I looked for the biaxial strain in the (001) plane at which the volume per atom of GeO2 (rutile) hits 9.90 Å³ (tolerance 0.01 Å³), using PBE in Quantum ESPRESSO 7.5. Runs are only available at 0, +0.5, +1 and +1.5 %.

I started at 0 % and got 9.76 Å³. Since stretching a crystal usually gives it more volume and the value so far is too low, +0.5 % is the next setting to try. It gives 9.83 Å³. The last two runs, joined by a straight line, put the target near +1.00 %. The closest available, +1 %, gives 9.90 Å³. That is close enough, so the search stops after three runs.